**Which biaxial strain in its plane gives PbPS3 (single layer) the band gap we want**

This search looks for the biaxial strain in its plane that gives PbPS3 (single layer) a band gap of 2.00 eV, within 0.02 eV. All runs use PBE in GPAW 26.7.0. Runs can only be done at the following settings: 0, +1, +2 and +4 %.

We start at +4 % and get 1.56 eV. The first run already used the setting at one end of the range, and the result came out too low. That leaves only the settings on one side, so the next run uses +1 %, which gives 1.95 eV.

The last step went the right way but not far enough, so we go further, to 0 %. It gives 2.04 eV. No setting hits the target here. 0 % and +1 % sit next to each other and their results bracket 2.00 eV, yet both miss the tolerance. The nearest one is 0 %, at 2.04 eV, and interpolating linearly between them puts the target at roughly +0.4 %.